For KNbS3 (R3m), we want the strain along [0001] under uniaxial stress that gives a transverse strain of -0.389 % within 0.040 %. Calculations with PET-MAD-S 1.6+D3(BJ) in UPET settle this. We can run the calculations at -1.5, -0.75, +0.75 and +1.5 %, and at no other settings.

The search begins with a run at -0.75 %, which gives 0.178 %.

Because a crystal that is stretched in one direction usually shrinks across it, a value that is too high calls for +0.75 % next. This run gives -0.198 %.

A straight line through the last two runs reaches the target at about +1.51 %. The nearest available setting is +1.5 %, which gives -0.371 %.

This is within the tolerance, so the search ends here.